The question is which of 11 crystals of space group R-3m that contain selenium has a Young's modulus of 66.78 GPa, within 2.00 GPa. I answer it by calculating the candidates one after another with PBEsol in VASP.

Here are the known values of the mean nearest-neighbour distance for the candidates, taken from earlier calculations.

| candidate | mean nearest-neighbour distance (Å) |
|---|---|
| Sc2AsSe | 2.687 |
| CdPb3Se4 | 2.967 |
| RbLuSe2 | 2.954 |
| Sn2SeS3 | 2.598 |
| LaTlSe2 | 3.066 |
| NaYSe2 | 2.885 |
| Ni2SeS | 2.339 |
| SnPbSe2 | 2.997 |
| Sn2SeO3 | 2.208 |
| MgBeSe2 | 2.535 |
| Pb5TeSe4 | 3.069 |

Earlier results for crystals of space group R-3m that contain selenium indicate that the Young's modulus tends to be lower when the mean nearest-neighbour distance is larger, so I chose candidates with this in mind. The first calculation, for Ni2SeS, gives 120.46 GPa. Since the result is too high, I moved to NaYSe2, whose mean nearest-neighbour distance is larger at 2.885 Å. The result is 65.83 GPa. This crystal is the one that matches the target of 66.78 GPa, so the search is complete.